**Crystals that contain phosphorus screened for a given formation energy**

The task was to find which of 13 crystals that contain phosphorus had a formation energy of -1.99 eV/atom, within 0.04 eV/atom. The formation energy was calculated with PBE in VASP 6.6.1 for one candidate at a time.

For each candidate, the volume per atom was available from previous calculations. These values are listed here.

| candidate | structure | volume per atom (Å³) |
|---|---|---|
| Ni2PCl | P-4m2 | 15.92 |
| ZnPbAsP | I2_12_12_1 | 26.15 |
| ZnNiPCl | I-4m2 | 17.06 |
| MnPO4 | Cmcm | 11.20 |
| SiGeP8C4 | P-43m | 56.48 |
| AlGa2Sb2P | P3m1 | 27.00 |
| SnPbBiP | R3m | 34.90 |
| Al7InAs3P5 | Cm | 22.47 |
| Li3PSeS3 | Amm2 | 20.69 |
| TaNbP2 | P-6 | 18.16 |
| Sb4PClO4 | C2/m | 17.91 |
| Nb4As3P | C2 | 17.27 |
| Sr2Mn3P4 | Ibam | 18.82 |

Earlier results for crystals that contain phosphorus showed that those with a larger volume per atom mostly had a higher formation energy, and this guided the choice of candidates.

1. The first candidate was ZnPbAsP, whose formation energy came out at -0.02 eV/atom.
2. With the result too high, we chose MnPO4, whose volume per atom of 11.20 Å³ was smaller. Its calculation gave -1.99 eV/atom.

MnPO4 met the target of -1.99 eV/atom with -1.99 eV/atom, after two runs.